Strain along [001] under uniaxial stress required for a target density in CuAu3 (Cu3Au type)

At which strain along [001] under uniaxial stress does the density of CuAu3 (Cu3Au type) reach 17.349 g/cm³, within 0.004 g/cm³? This is answered with PET-OMAD-S calculations in UPET. The available settings are limited to -1, 0, +1 and +2 %.

The search begins at +2 %, with a result of 17.313 g/cm³. Stretching a crystal usually lowers its density. With the value too low, the next run uses 0 % and gives 17.375 g/cm³. By a linear estimate the target lies at about +0.8 %. The next run is at the nearest available setting, +1 %: 17.346 g/cm³. This meets the target of 17.349 g/cm³ within tolerance, so no further runs are needed.